The task is to find the pressure that gives TaGaAs2Br2 (Pm) a mean nearest-neighbour distance of 2.588 Å within 0.001 Å. Each run is a PBE+D3(BJ) calculation in VASP. Runs are restricted to the following settings: 0, 0.5, 1 and 1.5 GPa.

The first run is at 1 GPa and gives 2.584 Å. So far the value is too low. The next setting follows from the fact that pressure usually brings the atoms closer together, which points to 0 GPa. Its result is 2.592 Å. From the last two runs, a linear estimate lands at about 0.50 GPa. At 0.5 GPa, the closest setting available, the result is 2.588 Å. That is within the tolerance, so the search stops here.

All runs mentioned so far are collected below in the order they were run.

| pressure (GPa) | mean nearest-neighbour distance (Å) |
|---|---|
| 1 | 2.584 |
| 0 | 2.592 |
| 0.5 | 2.588 |